## The effective hole mass of crystals that contain hafnium and the choice of a candidate

Which of 11 crystals that contain hafnium has an effective hole mass of 0.331 mₑ, within 0.020 mₑ? The effective hole mass is calculated with r2SCAN+D3(BJ) in VASP 6.6.1, one candidate at a time. For each candidate, previous calculations provide the band gap, as shown below.

```
candidate   structure  band gap (eV)
Hf2Se3S         P-3m1            0.9
ZrHfTi2S8        P2/m            0.5
HfSnS4           P3m1            1.5
Zr2HfSnS8          Cm            1.0
ZrHf3Se3S5         Pm            0.9
Zr2HfS6         P-31m            1.2
HfPtS4           P2/m            1.0
HfS2        CdI2 type            1.4
HfSn3S8          C2/m            0.9
ZrHfSe2S2          Cm            0.9
HfS3           P2_1/m            1.4
```

Previous calculations on crystals that contain hafnium show a tendency for the effective hole mass to be larger when the band gap is larger, and this informs the selection. The search begins with HfSnS4. Its effective hole mass is calculated as 0.937 mₑ. As the value is above the target, ZrHf3Se3S5 is tried next, having a smaller band gap (0.9 eV). It yields 0.319 mₑ. This lies within the tolerance of the target, and the crystal is the one looked for. The search ends after two runs.